# Picking one of the crystals of space group I4mm that contain nitrogen by its product of resistivity and mean free path

Here is our question. Which of 12 crystals of space group I4mm that contain nitrogen has a product of resistivity and mean free path of 13.944 ×10⁻¹⁶ Ω m², within 0.300 ×10⁻¹⁶ Ω m²? We calculate the product of resistivity and mean free path for one candidate at a time, using PBE in VASP.

The next table shows one known value per candidate. It is the volume per atom, taken from earlier calculations.

| candidate | volume per atom (Å³) |
|---|---|
| HfNb2CN2 | 11.338 |
| Hf2TiC2N | 11.576 |
| HfNbCrN3 | 10.712 |
| ZrHf2C2N | 12.426 |
| Nb2VCN2 | 10.405 |
| HfTaNbN3 | 11.149 |
| Zr2NbCN2 | 11.958 |
| Hf2NbC2N | 11.836 |
| HfTiNbN3 | 10.823 |
| TiNb2CN2 | 10.616 |
| HfTi2CN2 | 10.620 |
| Zr2HfCN2 | 12.293 |

The volume per atom is a good guide here. For crystals of space group I4mm that contain nitrogen, earlier results show that a larger volume per atom mostly means a larger product of resistivity and mean free path. We choose candidates with this in mind.

1. The first candidate is HfNbCrN3. Its product of resistivity and mean free path comes out as 9.271 ×10⁻¹⁶ Ω m².
2. The value lies below the target. The next candidate should have a larger volume per atom. Hf2NbC2N has 11.836 Å³, and it gives 11.042 ×10⁻¹⁶ Ω m².
3. The result is below what we want. We turn to ZrHf2C2N, which has a larger volume per atom of 12.426 Å³. Its calculation gives 14.022 ×10⁻¹⁶ Ω m².

This crystal fits. The search is over.